This search looks among 16 crystals of two elements for one with a volume per atom of 29.9 Å³, within 0.8 Å³. Candidates are calculated one by one with revPBE+D3(BJ) in VASP.

All candidates have a known mean atomic mass. The table gives these values.

```
candidate    structure  mean atomic mass (u)
SiGe3             P3m1                    61
CaS        zinc blende                    36
SiC               Pnnm                    20
NaF          rock salt                    21
NaIn2      cubic Laves                    84
HgO             P3_221                   108
BN            wurtzite                    12
InN           wurtzite                    64
CaS          rock salt                    36
Ge3Sn             P3m1                    84
HgO               Pnma                   108
NaAu2      cubic Laves                   139
SiC        zinc blende                    20
GeO2          P6_3/mmc                    35
TlBi         CsCl type                   207
PbI2              R-3m                   154
```

Earlier results for crystals of two elements show a trend. Those with a higher mean atomic mass mostly have a larger volume per atom. We use this to guide the choice. HgO (Pnma) is the first candidate. It gives 17.0 Å³. Since the value is too low, we move to a higher mean atomic mass. The candidate is TlBi (207 u), which gives 29.5 Å³. This crystal meets the target. The search took two runs.